The task is to find, among 10 crystals of space group I-4m2, a crystal whose elastic constant C33 is 112.5 GPa to within 10.0 GPa. Each candidate is calculated separately using SevenNet with SevenNet-0. I start from earlier calculations, which give the mean nearest-neighbour distance for every candidate:

```
candidate   mean nearest-neighbour distance (Å)
BaNbMnP2                                 2.6339
Zn3Se2S                                  2.4303
HfNiIrSi2                                2.4357
ZrVNiSi2                                 2.4679
Hg3Se2S                                  2.6632
Al3SbAs2                                 2.5197
Cd3Se2S                                  2.6360
HfTiSiGeO8                               1.7630
In2BAs2P                                 2.3411
Al3As2P                                  2.4340
```

Earlier results for crystals of space group I-4m2 show that those with a larger mean nearest-neighbour distance mostly have a lower elastic constant C33, and I used this to guide my choice. The first candidate is HfNiIrSi2, with an elastic constant C33 of 298.9 GPa. Since the result is too high, I moved to Hg3Se2S, whose mean nearest-neighbour distance is larger at 2.6632 Å. The result is 51.2 GPa. From a linear estimate over the last two runs, the mean nearest-neighbour distance should be about 2.6069 Å. The closest remaining candidate is BaNbMnP2 at 2.6339 Å, which gives 111.3 GPa. This is the crystal I was looking for, so the search ends after three runs.